The question taken up next concerns Zr4Cr2C3N3 (P4mm): which biaxial strain in the (001) plane gives it a maximum atomic spin moment of 2.55 μB, to within 0.01 μB? It is settled by calculations with PBE in VASP 6.6.1. Calculations are available at -2, -1, 0, +1 and +2 % and at no other settings.

At +1 %, the starting point, the result is 2.50 μB.

This is too low. Since a single run does not show in which direction to move, a second run is made at +2 %. It gives 2.55 μB. That is close enough to the target of 2.55 μB, so no further run is needed.